Which of 13 point defects in crystals that contain molybdenum has a change in volume per atom of −1.7 %, within 0.2 %? The search answers this by calculating one candidate at a time with PBE+D3(BJ) in VASP. Previous calculations provide the distance to the site's neighbours of all candidates. The table below lists them.

| candidate | crystal structure | defect | mean distance to neighbours (Å) |
|---|---|---|---|
| W3MoSe5S3 | P3m1 | Bi-doped, cell of 36 atoms | 2.88 |
| Mo4Se5S3 | Cm | 20% P | 2.39 |
| WMo3Te2Se6 | P3m1 | Br-doped, cell of 36 atoms | 2.61 |
| ReWMo2S8 | Pmm2 | In-doped, cell of 24 atoms | 2.54 |
| ReMo2S6 | Cm | 16.7% P | 2.43 |
| TaMoSeS3 | P3m1 | Sb-doped, cell of 24 atoms | 2.58 |
| WMo3Se4S4 | P3m1 | 25% P | 2.40 |
| W3MoSe3S5 | Cm | As-doped, cell of 24 atoms | 2.54 |
| WMoTeS3 | P3m1 | Sb-doped, cell of 36 atoms | 2.81 |
| W3MoTe4Se4 | Cm | 12.5% Sb | 2.77 |
| NbMoS4 | P-6m2 | Al-doped, cell of 24 atoms | 2.44 |
| Mo4Te3SeS4 | Cm | Nb-doped, cell of 24 atoms | 2.50 |
| Ta2WMoSe8 | Imm2 | 6.25% Sb | 2.91 |

Within point defects in crystals that contain molybdenum, the change in volume per atom is mostly larger where the distance to the site's neighbours is larger. This rule from earlier results directs the search.

The search starts with Nb-doped Mo4Te3SeS4. The result is 0.2 %. Too high a value calls for a smaller distance to the site's neighbours. The next candidate is WMo3Se4S4 with 25% P, at 2.40 Å. The result is −2.0 %. This result is too low. A crystal with a larger distance to the site's neighbours is therefore next. This is ReMo2S6 with 16.7% P, with a distance to the site's neighbours of 2.43 Å. It gives 0.0 %. The search ends without a match. The results so far place the wanted distance to the site's neighbours between 2.40 Å and 2.43 Å. None of the untried candidates has a distance to the site's neighbours in that range. The closest result is that of WMo3Se4S4 with 25% P, at −2.0 %. The search used three runs in total.